The aim here is to find the biaxial strain in the (001) plane at which HfSiC2 (Cm) attains a volume per atom of 11.449 Å³, to within 0.030 Å³. The answer comes from calculations with PET-MAD-S 1.6, run in UPET 0.3.1. Calculations are available only at the following settings: -3, -2, -1 and 0 %.

The search begins at −1 %, where the result is 11.795 Å³. It is well established that stretching a crystal usually gives it more volume. As the current result was too high, the setting −3 % was the sensible next choice, and it returned 11.446 Å³. This satisfies the requirement. The setting −3 % gives 11.446 Å³, close enough to 11.449 Å³, after two runs. Interpolation suggests that the precise value of 11.449 Å³ lies at around −2.98 %.